At which biaxial strain in the (001) plane does the density of Ni3Cu3Sn2 (Amm2) reach 9.059 g/cm³, give or take 0.010 g/cm³? Calculations with MACE-MPA-0 in MACE can answer that. Runs are possible at -1.5, -0.75, 0, +0.75 and +1.5 %, and at no other settings.

The search opens at +0.75 %, with a result of 9.130 g/cm³.

Physics gives a clear hint here, since stretching a crystal usually lowers its density. As the value so far is too high, the next step is +1.5 %, which yields 9.061 g/cm³.

That is close enough, and the search ends.